At which biaxial strain in the (001) plane does LiNbO3 (Pna2_1) have a band gap of 2.99 eV, to within 0.02 eV? We address this with PBEsol calculations in VASP. The set of possible settings was limited to -1.2, 0, +1.2 and +2.4 %.

The starting point is 0 %. It gives 3.11 eV. The result is above the target. With only one point, the direction is unknown. A run at +2.4 % gives 2.72 eV. Fitting a straight line to the last two runs points to about +0.7 %. We take +1.2 % as the nearest option. The result is 2.99 eV. The tolerance is met, and the search stops after three runs.

For reference, every run from this screening is given below. The rows follow the order of execution.

| strain (%) | band gap (eV) |
|---|---|
| 0 | 3.11 |
| 2.4 | 2.72 |
| 1.2 | 2.99 |